For ScRu (CsCl type), the biaxial strain in the (001) plane giving a density of 7.93 g/cm³ (within 0.01 g/cm³) is determined by a series of LDA runs in VASP 6.6.1. Calculations are available for -1, -0.5, 0, +0.5 and +1 % only.

At +1 %, the first run yields 7.75 g/cm³.

So far the value is too low. +0.5 % is tried next, since stretching a crystal usually lowers its density. It gives 7.79 g/cm³.

From the last two runs, a straight line suggests about -1.25 %. The closest setting available is -1 %, which yields 7.93 g/cm³.

This result lies within the tolerance, so no further runs are made.

For reference, the runs are collected below in chronological order.

| strain (%) | density (g/cm³) |
|---|---|
| 1 | 7.75 |
| 0.5 | 7.79 |
| -1 | 7.93 |